### Minimum direct gap across crystals that contain hafnium and choice of a crystal with the wanted value

Calculations with r2SCAN (unnamed code) were run on one candidate after the other to find which of 10 crystals that contain hafnium has a minimum direct gap of 0.91 eV, with a tolerance of 0.20 eV.

For reference, the table below lists the mean nearest-neighbour distance of all candidates, taken from earlier calculations.

\begin{tabular}{lrr}
\hline
candidate & structure & mean nearest-neighbour distance (Å) \\
\hline
ZrHf3O8 & I-42m & 2.060 \\
HfTeS & R3m & 2.676 \\
MgHf2ZnO6 & R3 & 2.033 \\
BaCaHfTiO6 & F-43m & 2.149 \\
HfSnS4 & P2\_1/m & 2.539 \\
HfZn2SiO6 & R3 & 1.859 \\
HfSiO4 & P-6m2 & 1.694 \\
HfTiO4 & Pmc2\_1 & 1.893 \\
HfSe2 & I-42d & 2.515 \\
Hf3GeO8 & Pmmm & 2.011 \\
\hline
\end{tabular}

The choice of candidates was guided by earlier results for crystals that contain hafnium, in which those with a larger mean nearest-neighbour distance mostly show a smaller minimum direct gap.

1. First in line is MgHf2ZnO6, yielding 5.24 eV.
2. Too high. A crystal with a larger mean nearest-neighbour distance is chosen, HfTeS (2.676 Å), and gives 1.05 eV.

Because this result lies within the tolerance, this crystal is the one sought, identified after two runs.